For TiO2 (C2/m), the share of O replaced by N is varied until the gap between filled and empty levels lies within 0.10 eV of 0.16 eV. The gap between filled and empty levels at each setting is calculated with PBE in the unnamed code. Runs are available only at 0, 3.12, 6.25 and 12.5 %.

The search starts at 0 %, where the value is 2.76 eV.

With the first run at an end of the range and its result too high, the remaining candidates lie on one side. 6.25 % is run next and gives 0.62 eV.

The change was in the right direction but too small. Going further, to 12.5 %, gives 0.19 eV.

The result matches the target of 0.16 eV within the tolerance, so the search stops after three runs.